The task is to identify which of 12 films that contain carbon has an ionisation energy of 5.0 eV within 0.1 eV. Candidates are calculated one after another with r2SCAN, using VASP 6.6.1. The following table lists the mean nearest-neighbour distance of the candidates as determined in earlier calculations.

```
candidate,crystal structure,film,mean nearest-neighbour distance (Å)
CaCd2C3N6(010),C2/m,16.0 Å,1.509
K4HfCS6(010),Imm2,17.0 Å,2.376
Al4CO4(110),Cmc2_1,9.6 Å,1.758
Li2CN2(100),I4/mmm,3.7 Å,1.527
Mg2C(110),antifluorite,15.3 Å,2.299
TiSi3C4(11-20),P3m1,6.3 Å,1.830
GePb2C(11-20),R3m,4.0 Å,2.338
CsCSN(100),Pnma,12.3 Å,1.791
LiC(100),Immm,5.4 Å,1.706
Ag2CO3(001),P2_1/m,14.8 Å,1.578
Rb2PdC2(11-20),P-3m1,5.3 Å,2.074
ZrSiC2(10-10),P6_3mc,11.4 Å,1.935
```

Candidates were chosen with reference to earlier results for films that contain carbon, which show that a larger mean nearest-neighbour distance mostly goes with a lower ionisation energy.

A first calculation is performed for Ag2CO3(001) and yields an ionisation energy of 6.5 eV. As the value exceeds the target, a candidate with a larger mean nearest-neighbour distance is chosen, namely ZrSiC2(10-10) (1.935 Å), which yields 2.9 eV. Based on a straight line through the last two values, the target lies at a mean nearest-neighbour distance of approximately 1.727 Å. The closest candidate not yet calculated is LiC(100), at 1.706 Å, and its result is 6.2 eV. A straight line through the last two results places the target at a mean nearest-neighbour distance of about 1.789 Å. Of the remaining candidates, CsCSN(100) (1.791 Å) comes closest and gives 5.8 eV. A crystal with a larger mean nearest-neighbour distance is required because the result lies above the target. TiSi3C4(11-20), with a mean nearest-neighbour distance of 1.830 Å, is calculated next and gives 5.0 eV. This is within the tolerance of the target, 5.0 eV, and this crystal is therefore identified as the one sought. The search ended after five runs.